**A target minimum direct gap among crystals that contain iodine**

Which of 12 crystals that contain iodine has a minimum direct gap of 2.567 eV, within 0.070 eV, is settled here by calculating the candidates one after another with r2SCAN in Quantum ESPRESSO. Prior to the calculations reported here, each structure was relaxed with PBE+D3(BJ).

For all candidates, the known mean atomic mass is given in the following table.

```
candidate,mean atomic mass (u)
HfTiI8 (C2),124
AgI (P6_3mc),117
AgI (rock salt),117
SrHI (P4/nmm),72
SrZrI2O2 (P4mm),77
ZrIN (Pmmn),77
AgI (P4/nmm),117
AgI (zinc blende),117
AgI (wurtzite),117
CaZrI2O2 (P4mm),70
Ag4I3Cl (P3m1),106
AgI (CsCl type),117
```

As earlier results for crystals that contain iodine show, those with a higher mean atomic mass tend to have a smaller minimum direct gap, which serves as a guide in choosing candidates.

1. First, HfTiI8 is calculated, giving a minimum direct gap of 1.313 eV.
2. Since the value is too low, a crystal with a lower mean atomic mass is chosen next. This is SrZrI2O2, with 77 u, and it gives 2.550 eV.

The tolerance is satisfied, which identifies this crystal as the one the search was looking for.